Searching among crystals that contain caesium for a given minimum direct gap

Which of 13 crystals that contain caesium has a minimum direct gap of 0.8 eV, within 0.1 eV? We calculate the minimum direct gap for one candidate at a time, using PBEsol in VASP 6.6.1. Before we begin, it helps to see what is known. Earlier calculations give the following formation energies for the candidates.

```
candidate	structure	formation energy (eV/atom)
CsRbSnI3Br3	C2	-1.2341
Cs2LiInCl4	P4mm	-1.6438
Cs4LiV2AgO8	Cm	-2.0942
Cs2SiSe4	C2/m	-0.8788
CsZnP	P-6m2	-0.4117
Cs2K3AgTeO2	P-4m2	-0.9948
Cs2GeSnI6	P4/m	-1.0667
Cs2S3	Cmc2_1	-0.8753
CsInS2	I4/mcm	-0.9387
CsCuSe2	Cmcm	-0.5332
Cs3Sb2Cl9	P321	-1.4823
Cs2CdTe2O6	R-3m	-1.3752
CsSrF3	cubic perovskite	-3.4270
```

A trend from earlier results guides the choice. Among crystals that contain caesium, those whose formation energy is higher mostly have a minimum direct gap that is smaller. The search opens with Cs2CdTe2O6, whose minimum direct gap turns out to be 3.7 eV. Too high. To bring the value down, we move to a higher formation energy. The next candidate is CsZnP with -0.4117 eV/atom, and it gives 0.8 eV. We are now within the tolerance, so this is the crystal the search was meant to find.